The question was at which strain along a shortest lattice vector under uniaxial stress the mean nearest-neighbour distance of MoSeS (single layer) came to 2.494 Å, within 0.001 Å. This was answered by GFN1-xTB calculations in tblite. We could run the calculations at 0, +1.2, +2.4 and +3.6 %, and at no other settings.

A first calculation at 0 % gave 2.502 Å. The result of the first run, made at an end of the range of settings, was too high. That left only the settings on one side. +1.2 % was tried next and gave 2.498 Å. A linear estimate placed the target at about +2.4 %. The run was made at +2.4 % instead, as the nearest possible setting, and gave 2.495 Å. That met the target within the tolerance. The search was closed after three runs.